Calculations with PET-OMAD-S in UPET 0.3.1 are carried out on 9 crystals of space group Cm that contain phosphorus, one at a time, to find one with a transverse speed of sound of 3.3 km/s, within 0.1 km/s.

The volume per atom of each candidate is known from earlier calculations and is listed below.

```
candidate      volume per atom (Å³)
Al5BP6                         18.8
TaNbMo4P6                      14.5
Al4SbAsP2                      23.0
Al6Sb3AsP2                     24.9
B2PN                            8.6
Al2InAsP2                      22.7
Al2InBiP2                      25.2
Al4Ga3InAs2P6                  21.5
Al2InSbP2                      24.5
```

For crystals of space group Cm that contain phosphorus, previous results indicate that the transverse speed of sound is mostly lower where the volume per atom is larger. The next candidate is chosen on this basis.

Al2InBiP2 is taken as the first candidate. The calculated transverse speed of sound is 2.4 km/s. This is too low, so a crystal with a smaller volume per atom is chosen next: Al4Ga3InAs2P6, with a volume per atom of 21.5 Å³. It gives 3.2 km/s. This crystal is therefore the one sought, and the search ends after two runs.